The minimum direct gap of NaHF2 (R-3m) as a function of pressure

For NaHF2 (R-3m), the task is to locate the pressure that gives a minimum direct gap of 7.616 eV, with a tolerance of 0.020 eV. The runs are done with PBEsol in SIESTA. We cannot choose the setting freely, because runs are possible only at 0, 2, 4 and 6 GPa.

A first calculation at 0 GPa yields 7.119 eV. Since the first run, made at the end of the range, gave a value that was too low, every setting that could raise it lies on the same side. We take 2 GPa next and find 7.316 eV. We continue in the same direction to 4 GPa, since the last step did not go far enough, and obtain 7.470 eV. Drawing a straight line through the last two results, we expect the target near 5.9 GPa. We run the closest available setting, 6 GPa, and obtain 7.609 eV. The result therefore meets the target of 7.616 eV within the tolerance, and we end the search.

Each run mentioned above appears in the table that follows, in the sequence in which it was carried out.

<table>
<tr><th>pressure (GPa)</th><th>minimum direct gap (eV)</th></tr>
<tr><td>0</td><td>7.119</td></tr>
<tr><td>2</td><td>7.316</td></tr>
<tr><td>4</td><td>7.470</td></tr>
<tr><td>6</td><td>7.609</td></tr>
</table>